Calculations with PBEsol, run in GPAW, are used here to find the share of Si replaced by Pb that brings the lattice parameter a of Si3GeSnC3 (Cm) to 6.7808 Å within 0.0300 Å. Not every setting is open to calculation. Runs can be carried out at 0, 33.3, 66.7 and 100 % only.

Starting at 33.3 %, the calculation gives 6.8674 Å.
Too high, then. To learn which way the value moves, a second calculation at 66.7 % follows, and it yields 7.4009 Å.
The last step went the wrong way, so the next run is on the other side, at 0 %. It gives 6.7856 Å.
This run at 0 % gives 6.7856 Å, close enough to 6.7808 Å. The search took three runs.

Here are all of those runs side by side, in the order in which they were carried out.

| share replaced (%) | a (Å) |
|---|---|
| 33.3 | 6.8674 |
| 66.7 | 7.4009 |
| 0 | 6.7856 |